**Searching crystals that contain sulfur for a wanted band gap**

We look for a band gap of 1.387 eV, within 0.070 eV, among 11 crystals that contain sulfur. The band gap is calculated with SCAN in VASP, one candidate at a time. The crystal structures were relaxed beforehand with a different method, HSE06. The mean atomic mass is already known for every candidate. Here it is:

| candidate | mean atomic mass (u) |
|---|---|
| AlGaAg2S4 (I-4) | 55 |
| MgHgS2 (Cm) | 72 |
| Cu2HgGeS4 (I-42m) | 66 |
| Zr2HfTiS4O4 (C2) | 50 |
| CaS (P6_3/mmc) | 36 |
| AgGaS2 (I-42d) | 60 |
| AlCu2BS4 (I-4) | 37 |
| Zr2HfTiS6O2 (C2) | 53 |
| Zr2HfTiS2O6 (C2) | 47 |
| Zr2HfTiS8 (C222) | 55 |
| PtS (P4_2/m) | 114 |

Earlier results for crystals that contain sulfur show that those with a higher mean atomic mass mostly have a smaller band gap. We use this to guide the choice.

We start with PtS. The result is 0.410 eV.

The result is too low. We move to a lower mean atomic mass and take MgHgS2 (72 u). It gives 1.385 eV.

That is close enough to 1.387 eV. This crystal is the one we wanted.